The aim is to find the biaxial strain in the (001) plane at which SrTi2PbO6 (P4/mmm) has a minimum direct gap of 2.01 eV, to within 0.01 eV. Runs are made with PBEsol in CP2K. Only the following settings can be run: 0, +0.75, +1.5 and +2.25 %.

A first calculation at 0 % gives 2.05 eV.

Next run: +0.75 %, which gives 2.02 eV. It was chosen because the first run used a setting at one end of the range and gave too high a value, so all remaining candidates lie on one side.

Since this lies within the tolerance, the setting is accepted and the search ends.